For Ta2Al3C4 (P6_3/mmc), we want the biaxial strain in the (11-20) plane at which its strain normal to the plane equals -0.5 % within 0.1 %. Runs with r2SCAN in VASP settle this. Only the settings -2, -1, +1 and +2 % were available for the calculations.

The search begins at -2 %, with a result of 1.4 %. The value so far is too high. Since a crystal that is stretched in a plane usually gets thinner across it, the next setting should lie on the side that corrects this, so we try +1 %, which gives -0.6 %.

That is close enough to the target of -0.5 %, and the search stops after two runs. If we interpolate between the runs, a value of exactly -0.5 % would lie near +0.85 %.